**The density of V5SiB2 (I4/mcm) as a function of biaxial strain in the (100) plane**

For V5SiB2 (I4/mcm), the task is to locate the biaxial strain in the (100) plane that gives a density of 5.561 g/cm³, with a tolerance of 0.010 g/cm³. The runs are done with r2SCAN in VASP 6.6.1. Runs exist for -1.6, -0.8, 0, +0.8 and +1.6 % and for no other settings, so the question has to be answered on this grid.

At 0 %, the starting point, the result is 5.696 g/cm³.

Our current result is too high. We know from physics that stretching a crystal usually lowers its density. This points to +1.6 % as the next setting, and the calculation gives 5.556 g/cm³. This is within the tolerance of the target, so the search ends here.